Find the biaxial strain in the (001) plane for which the band gap of Sc2InN3 (Immm) equals 2.088 eV, within 0.004 eV. The calculations use mBJ and run in VASP. Structure relaxation was done earlier, with PBEsol. Calculations are available only at -2.4, -1.2, 0, +1.2 and +2.4 %.

The first setting is -2.4 %. The value there is 1.961 eV. The first run used a setting at one end of the range, and its value is too low. Only settings on one side remain. The next run uses 0 %. It gives 2.053 eV. By a linear estimate, the target is reached at about +0.9 %. We take +1.2 %, the nearest setting. The run gives 2.087 eV. That is within the tolerance, and no further run is needed.